Using the unnamed code with PBEsol, we calculate the formation energy of 10 crystals that contain zirconium one by one until one comes to -1.454 eV/atom, within 0.070 eV/atom. Earlier calculations give the volume per atom of each candidate:

| candidate | structure | volume per atom (Å³) |
|---|---|---|
| Zr4HfS10 | Immm | 19.685 |
| ZrSi3Ge5Pb | Imm2 | 24.402 |
| ZrInN2 | P4/mmm | 12.457 |
| Zr2TiAl | P4/mmm | 19.297 |
| ZrHfSn2Pb4O12 | Amm2 | 13.991 |
| ZrRuN2 | P4/mmm | 10.760 |
| ZrTiSi | R3m | 18.974 |
| BaZrAl2O6 | R32 | 10.744 |
| ZrTiGe | Cmcm | 17.864 |
| ZrHfNb2N4 | P3m1 | 10.989 |

Candidates are chosen using a trend seen in earlier results for crystals that contain zirconium. Those with a larger volume per atom mostly show a higher formation energy. First, ZrSi3Ge5Pb: the result is 0.241 eV/atom. Since the value is above the target, we turn to ZrTiGe, with a smaller volume per atom of 17.864 Å³. It returns -0.688 eV/atom. A linear estimate from the last two results gives a volume per atom of about 12.473 Å³. The closest remaining candidate is ZrInN2, at 12.457 Å³, which yields -0.700 eV/atom. Too high. The next choice is BaZrAl2O6, whose volume per atom of 10.744 Å³ is smaller, and its result is -2.978 eV/atom. Linear estimate from the last two results: a volume per atom of about 11.890 Å³. The nearest remaining candidate, ZrHfNb2N4 at 10.989 Å³, gives -1.566 eV/atom. Status: no match found. The rule guiding the search, together with the results so far, puts the required volume per atom between 10.989 Å³ and 12.457 Å³. None of the candidates not yet computed lies there. Closest result: ZrHfNb2N4, with -1.566 eV/atom.